Which of 13 crystals that contain cadmium has a shear modulus of 35.06 GPa, within 2.00 GPa? The shear modulus is calculated for one candidate at a time, with SevenNet-l3i5 in SevenNet.

The formation energy of every candidate is known from earlier calculations. We list them below.

```
candidate      structure  formation energy (eV/atom)
CdSn2S3            P-3m1                      -0.434
ZnCd2HgS4           Amm2                      -0.541
Mg5Zn3Cd2Te10         Pm                      -0.671
MnCdTe2            I-42d                      -0.293
ZnCd2CuO4           P3m1                      -0.905
ZnCdNiSn            P3m1                      -0.069
CdPbP2             P-4m2                       0.093
LiDy4Cd2Fe          R-3m                      -0.117
Mg2Zn3CdO6            Cm                      -1.748
Mg4Zn2CdO7          C2/m                      -2.021
Ca2ZnCdO4         P4/mmm                      -2.010
CdAgN              P-6m2                       0.552
Mg3Cd3SeS5          P3m1                      -0.996
```

Among crystals that contain cadmium, a higher formation energy mostly goes with a lower shear modulus. This follows from earlier results and guides the search.

The search begins with ZnCd2HgS4. Its shear modulus is 16.44 GPa. The result is below the target. The next choice is Mg3Cd3SeS5, with a lower formation energy of -0.996 eV/atom. It gives 16.43 GPa. Against the rule of thumb, Mg3Cd3SeS5 gives a value further from the target. The formation energy does not tell the whole story. We continue. Since the value is too low, we move to a lower formation energy. The candidate is Mg2Zn3CdO6 (-1.748 eV/atom), which gives 36.36 GPa. This crystal is the one we looked for. The search ends here.